Worked example: choosing among crystals that contain strontium by formation energy

We want to find, among 10 crystals that contain strontium, a crystal with a formation energy of -0.7791 eV/atom, allowing 0.1000 eV/atom either way. The formation energy is calculated one candidate after another with PBE in VASP 6.6.1.

We start from what earlier calculations have already established, namely the volume per atom of each candidate, given in the table that follows.

| candidate | volume per atom (Å³) |
|---|---|
| Sr2Ag2SbAs (P-6m2) | 27.39 |
| SrHfSb6 (Cm) | 29.09 |
| BaSrHfNbO6 (P4/nmm) | 14.06 |
| SrAg2Si2 (I4/mmm) | 20.53 |
| BaSrAs4O12 (P2/m) | 13.61 |
| SrMgBr4 (R-3m) | 30.71 |
| Sr3NbRu2O9 (Cmmm) | 12.78 |
| Sr2ZrTiO6 (I4/m) | 13.20 |
| SrHfRuPbO6 (Pmmm) | 13.37 |
| Sr3Fe4Ni2Ge6 (Immm) | 18.06 |

For crystals that contain strontium, earlier results indicate that volume per atom and formation energy mostly rise together: those with a larger volume per atom tend to have a higher formation energy. We let this steer the search. The first candidate is SrHfSb6, and its formation energy comes out as -0.1813 eV/atom. This is too high, so we turn to a crystal with a smaller volume per atom: Sr2Ag2SbAs, whose volume per atom is 27.39 Å³. It gives -0.7620 eV/atom. We have therefore found the crystal we were looking for, after two runs in total.